The question was which of 15 films with (110) faces that contain tellurium had an ionisation energy of 5.4 eV, within 0.1 eV. We calculated the ionisation energy one candidate at a time, with r2SCAN in GPAW 26.7.0. Earlier calculations had already given us the band gap of all the candidates. They are listed here.

| candidate | crystal structure | film | band gap (eV) |
|---|---|---|---|
| Cd3TeSe2(110) | Cmc2_1 | 13.0 Å | 1.6 |
| Cd2TeSe(110) | Pmn2_1 | 8.0 Å | 1.3 |
| MgTe(110) | rock salt | 8.4 Å | 1.4 |
| MgTe2(110) | Pa-3 | 5.0 Å | 1.3 |
| ZnTe(110) | zinc blende | 17.1 Å | 2.1 |
| PbTe(110) | rock salt | 13.7 Å | 1.1 |
| InCuTe2(110) | I-42d | 6.7 Å | 0.6 |
| HgTe(110) | zinc blende | 13.8 Å | 0.7 |
| SnTe(110) | rock salt | 9.1 Å | 0.7 |
| Pb2TeSe(110) | P4mm | 12.7 Å | 1.1 |
| GaCuTe2(110) | I-42d | 4.2 Å | 1.5 |
| AgInTe2(110) | I-42d | 4.5 Å | 2.0 |
| SnPbTe2(110) | P4/mmm | 9.5 Å | 0.5 |
| SrTe(110) | rock salt | 11.9 Å | 1.8 |
| HgCdTe2(110) | Pmc2_1 | 11.9 Å | 1.1 |

Earlier work on films with (110) faces that contain tellurium had shown that a larger band gap mostly meant a higher ionisation energy, so we chose accordingly.

We started with GaCuTe2(110), which gave 5.1 eV. With the result below the target, we chose SrTe(110), which had a larger band gap at 1.8 eV, and got 4.2 eV. This time the rule of thumb failed. SrTe(110) took us further from the target, so the band gap was not all that counted. We kept going. To bring the value up, the next pick had a larger band gap. It was ZnTe(110), whose band gap was 2.1 eV, and the result was 5.4 eV. So this crystal was the one, and the search ended.